Which of 10 crystals of space group P4/mmm has a density of 13.259 g/cm³, within 0.200 g/cm³? The density is calculated for one candidate at a time, with MACE-MPA-0 in MACE. For all candidates, the mean atomic mass is known in advance. The values are as follows.

```json
[
  {"candidate": "CrCo", "mean atomic mass (u)": 55.46},
  {"candidate": "LiInPt2", "mean atomic mass (u)": 127.98},
  {"candidate": "La3Al2BiO9", "mean atomic mass (u)": 54.91},
  {"candidate": "Ba2CaPbO", "mean atomic mass (u)": 107.59},
  {"candidate": "AlRuBi2O6", "mean atomic mass (u)": 64.20},
  {"candidate": "ScInN2", "mean atomic mass (u)": 46.95},
  {"candidate": "MnAl2Ni3", "mean atomic mass (u)": 47.50},
  {"candidate": "Ca2HfNbO6", "mean atomic mass (u)": 44.75},
  {"candidate": "ZnCuPb2O4", "mean atomic mass (u)": 75.92},
  {"candidate": "AgPd", "mean atomic mass (u)": 107.15}
]
```

For crystals of space group P4/mmm, earlier results link a higher mean atomic mass with a higher density in most cases. The choice of the next candidate followed this rule.

The search starts with La3Al2BiO9. The result is 6.952 g/cm³. The value is too low. The search moves to a higher mean atomic mass. Ba2CaPbO, with 107.59 u, gives 5.783 g/cm³. The result for Ba2CaPbO goes against the rule of thumb. It lies further from the target. Factors other than the mean atomic mass matter as well. The search goes on. To bring the value up, I chose LiInPt2, whose mean atomic mass is higher at 127.98 u. Its result was 13.303 g/cm³. This crystal is the one sought. The search needed three runs in total.